Question: which of 15 crystals that contain gallium has an effective hole mass of 0.399 mₑ, within 0.020 mₑ? The effective hole mass is calculated for one candidate at a time with r2SCAN in VASP.

From earlier calculations, the band gap of each candidate is:

\begin{tabular}{lrr}
\hline
candidate & structure & band gap (eV) \\
\hline
Al3GaInAs5 & Pm & 1.3 \\
Sc2GaN3 & P-3m1 & 1.2 \\
AlGa5As6 & Cm & 1.1 \\
Al3Ga2InN6 & Cm & 2.5 \\
GaIn3Te4 & I422 & 0.3 \\
Ga6InN7 & R3m & 1.1 \\
GaInBN3 & Imm2 & 1.4 \\
AlGa2InSb4 & P-42m & 0.5 \\
AlGaIn4Sb2P4 & Cm & 0.9 \\
Ga3In4AsP6 & Cm & 1.2 \\
LuAlGa2O6 & R3 & 3.9 \\
Sc5GaN6 & P-6m2 & 1.4 \\
Ga3InCd2S8 & C2 & 1.5 \\
Ga2AgAuS4 & I-4 & 0.9 \\
AlGaB2N4 & R3m & 3.2 \\
\hline
\end{tabular}

As earlier results for crystals that contain gallium show, a larger band gap usually means a larger effective hole mass. Candidates are chosen with this in mind.

The first candidate is AlGa5As6, and its effective hole mass comes out as 0.169 mₑ.

Next, Ga3InCd2S8, picked for its larger band gap of 1.5 eV because the last value was too low. It returns 0.615 mₑ.

The next choice follows a straight line through the last two results, which reaches the target at a band gap near 1.3 eV. Nearest remaining is Al3GaInAs5 (1.3 eV), with 0.224 mₑ.

That is too low, so a crystal with a larger band gap is next: GaInBN3, with a band gap of 1.4 eV. It gives 0.395 mₑ.

This is the crystal the search was looking for, so it ends here.